The aim is to determine at which biaxial strain in the (001) plane the volume per atom of GeNi2O4 (spinel) reaches 9.685 Å³, within 0.020 Å³. This is addressed with calculations at the PBEsol level in VASP 6.6.1. Calculations are available only at -1.6, -0.8, 0, +0.8 and +1.6 %.

Initially, a run is made at 0 %. It returns 9.844 Å³. The value obtained so far is too high. Since stretching a crystal usually gives it more volume, the next setting is -0.8 %, which gives 9.768 Å³. On a linear estimate from the last two points, the target would be met at about -1.67 %. A run at -1.6 %, the nearest setting available, gives 9.690 Å³. With this result inside the tolerance, the search is complete after three runs.

The following table gives all runs in the order in which they were made.

| strain (%) | volume per atom (Å³) |
|---|---|
| 0 | 9.844 |
| -0.8 | 9.768 |
| -1.6 | 9.690 |